## Determination of the biaxial strain in the (0001) plane that yields a target band gap in SiGe (R3m)

For SiGe (R3m), the biaxial strain in the (0001) plane is sought at which the band gap comes to 0.313 eV, with a tolerance of 0.008 eV. The runs are PBE calculations performed in VASP. Only the settings -0.5, 0, +0.5 and +1 % are accessible to the calculations.

The initial run is made at 0 % and yields 0.370 eV. This exceeds the target. To establish which way the value changes, a second run is made at -0.5 %, with the result 0.396 eV. From a linear estimate based on the last two runs, the target lies at about +1.10 %. The next run is therefore made at +1 %, the nearest available setting, and gives 0.228 eV. The results at 0 % and +1 % lie on opposite sides of the target. At +0.5 %, between these two settings, the value is 0.312 eV. The target, 0.313 eV, is thus reached within the tolerance after four runs.